Calculations with Stillinger-Weber in LAMMPS 22 Jul 2025 are used to find the biaxial strain in the (0001) plane at which the volume per atom of Hg2SeS (P3m1) comes to 25.5 Å³, allowing a deviation of 0.1 Å³. The available settings are restricted to -3.6, -2.4, -1.2 and 0 %, and no intermediate values can be computed.

Starting at 0 %, one obtains 26.6 Å³. At this stage the result is too high. It is known that stretching a crystal usually gives it more volume, and the search therefore moves to -1.2 %, where the value is 26.2 Å³. A straight line through the last two runs reaches the target at about -3.3 %. The nearest available setting is -3.6 %, which gives 25.5 Å³. It agrees with the target of 25.5 Å³ within the tolerance, which concludes the search.

The following table gives all runs in the order in which they were made.

```
strain (%)  volume per atom (Å³)
0                           26.6
-1.2                        26.2
-3.6                        25.5
```